### Finding the biaxial strain in the (001) plane that gives Sr3CaSe4 (Cmmm) a chosen volume per atom

The question is which biaxial strain in the (001) plane brings the volume per atom of Sr3CaSe4 (Cmmm) to 29.47 Å³, within 0.05 Å³. Calculations with PBE in VASP 6.6.1 answer it. Runs are possible only at -2.4, -1.6, -0.8 and 0 %.

Run one is at -2.4 %. It gives 29.13 Å³. The value so far is too low. It is known that stretching a crystal usually gives it more volume. This points to -0.8 %. The run there gave 29.77 Å³.

The linear estimate from the last two runs is about -1.55 %. The closest setting on offer is -1.6 %. The result is 29.45 Å³. This matches the target within the tolerance. The search ends here.